Among 11 crystals of space group P4_2/mnm, a crystal with a density of 9.322 g/cm³ is sought, with a tolerance of 0.200 g/cm³. Each candidate is calculated in turn, using PBE in VASP 6.6.1.

Each candidate's mean atomic mass is already available. The values are given below.

| candidate | mean atomic mass (u) |
|---|---|
| Ho2Sb2N | 117.5 |
| ZnS | 48.7 |
| GaN | 41.9 |
| BAs | 42.9 |
| WCl2F4 | 47.2 |
| TaH4 | 37.0 |
| Be2Tl | 74.1 |
| BN | 12.4 |
| Nb2W | 123.2 |
| Al3Fe | 34.2 |
| AlN | 20.5 |

Within crystals of space group P4_2/mnm, earlier results show a trend. Those whose mean atomic mass is higher mostly have a density that is higher. This trend guides which candidate is taken next.

The first calculation is for AlN. It yields a density of 3.077 g/cm³.

Since the result is too low, Ho2Sb2N is chosen next for its higher mean atomic mass of 117.5 u. It yields 5.463 g/cm³.

Being below the target, this calls for a candidate with a higher mean atomic mass. Nb2W, at 123.2 u, gives 9.309 g/cm³.

The target was 9.322 g/cm³, and this result lies within the tolerance. This crystal is therefore the one that was sought.